The question was which of 10 crystals that contain phosphorus has a longitudinal speed of sound of 6.42 km/s, within 0.08 km/s. We calculated the longitudinal speed of sound for one candidate at a time with PET-OMat-S in UPET. From earlier calculations we had the following values of mean nearest-neighbour distance for the candidates.

```
candidate          mean nearest-neighbour distance (Å)
Ga3Sb2P (Imm2)                                   2.494
Nb2W2As3P5 (Cm)                                  2.500
Al4In2As5P (Cm)                                  2.470
Zn2SiGeP4 (I-4)                                  2.309
Al5GaAs3P3 (Pmm2)                                2.417
Al3SbAsP (C222_1)                                2.471
InBP2 (R3m)                                      2.128
AlIn6Sb4P3 (R3m)                                 2.665
RuAsP (Pmn2_1)                                   2.352
In6SbAsP4 (Pm)                                   2.609
```

Earlier results had shown that, for crystals that contain phosphorus, the mean nearest-neighbour distance and longitudinal speed of sound mostly move in opposite directions, a larger mean nearest-neighbour distance going with a lower longitudinal speed of sound. This informed the choice.

We started with Al5GaAs3P3, which gave 6.30 km/s. Since the result was too low, we chose RuAsP, with a smaller mean nearest-neighbour distance (2.352 Å). Its result was 6.46 km/s. This crystal met 6.42 km/s, which ended the search after two runs.